The question is at which strain along [0001] under uniaxial stress the density of states near the Fermi level of HfGaNi (P-62m) reaches 0.39 states/eV per atom, within 0.01 states/eV per atom. This is answered by calculations with PBEsol in CP2K. Runs can only be performed at the following settings: 0, +1, +2 and +3 %.

The initial run was done at 0 % and yields 0.31 states/eV per atom. +1 % was taken next, giving 0.35 states/eV per atom. This follows because the first run, made at an extreme setting, was too low, so only settings on one side were left.

From a straight line through the two most recent results, the target should be met near +2.0 %. The run was made at +2 %, the nearest possible setting, giving 0.39 states/eV per atom. With this, the tolerance is satisfied and the search was stopped.

All runs described above are listed below in the order in which they were carried out.

| strain (%) | DOS within 0.2 eV of the Fermi level (states/eV per atom) |
|---|---|
| 0 | 0.31 |
| 1 | 0.35 |
| 2 | 0.39 |